## Search over strain along [001] under uniaxial stress for a chosen uniaxial stress of Al4CuRh (I422)

Using PET-OMAD-S in UPET 0.3.1, I search for the strain along [001] under uniaxial stress that gives Al4CuRh (I422) a uniaxial stress of 2.49 GPa, with a tolerance of 0.30 GPa. Only the following settings can be used for a run: -2, -1, +1 and +2 %.

At +1 %, the first calculation yields 1.25 GPa. So far the result has been too low. More stretching needs more tensile stress, which is why I chose +2 % for the next run. The result was 2.31 GPa. With 2.31 GPa at +2 %, the target of 2.49 GPa is reached within tolerance after two runs.